### Strain along [110] under uniaxial stress needed to reach a target minimum direct gap in ZrSO (P4/nmm)

We look for the strain along [110] under uniaxial stress at which the minimum direct gap of ZrSO (P4/nmm) equals 0.64 eV, allowing a tolerance of 0.01 eV. The answer comes from calculations with PBEsol in SIESTA. For this question, results exist at 0, +1, +2 and +3 % only.

The search starts at +1 %, and the value there is 0.61 eV. This is too low, and with only one run it is not yet clear which way to go. A second run is therefore made at +3 %, giving 0.68 eV. From the last two runs, a linear estimate places the target at roughly +1.9 %. The next run is at +2 %, the closest available setting, and yields 0.64 eV. This is close enough to 0.64 eV to stop, after three runs in total.